Target: elastic constant C11 of PdO (P4_2/mmc) equal to 316 GPa ± 4 GPa, varying the pressure. Method: PBEsol, run in Quantum ESPRESSO. Runs can be performed at 0, 5, 10 and 15 GPa, and at no other setting.

The search begins at 0 GPa, where the value obtained is 247 GPa. With 10 GPa, the next run gives 294 GPa. This setting was chosen because the first run, made at the outermost available setting, gave a value below the target, which leaves settings on one side only. Assuming a straight line through the last two results, the target lies near 14.7 GPa. The run is made at the closest available setting, 15 GPa, and gives 317 GPa. The deviation from 316 GPa is within the tolerance. The search is complete after three runs.